**Finding the biaxial strain in the (11-20) plane that gives Zn2TeS (P3m1) a chosen minimum direct gap**

The question is which biaxial strain in the (11-20) plane brings the minimum direct gap of Zn2TeS (P3m1) to 1.06 eV, within 0.01 eV. Calculations with HSE06@PBE in GPAW answer it. Before these calculations, each structure was relaxed with PBEsol. The set of possible settings is limited to -2.25, -1.5, -0.75 and 0 %.

The first run, at -2.25 %, gives 1.03 eV. The first setting lay at the edge of the range. The resulting value was too low. The search could only continue in one direction. It continued with -1.5 %. The value there is 1.06 eV. This is within the tolerance. The search ends.